### Finding the share of Ga replaced by In that gives Ga3AsP2 (Cc) its wanted maximum zone-centre vibration frequency

Which share of Ga replaced by In gives Ga3AsP2 (Cc) a maximum zone-centre vibration frequency of 346.53 cm⁻¹, within 2.00 cm⁻¹, is the question here, and calculations with PBEsol in the unnamed code settle it. Runs are available at 0, 33.3, 66.7, 83.3 and 100 % and at no other settings.

A first run at 33.3 % returns 360.11 cm⁻¹. The value lies above the target. One run alone does not reveal the direction, so we try 83.3 % next and obtain 336.39 cm⁻¹.

The linear estimate from the last two runs points to about 62 %. We run the nearest available setting, 66.7 %, and obtain 347.61 cm⁻¹. That meets the target: at 66.7 %, the result is 347.61 cm⁻¹, after three runs in all.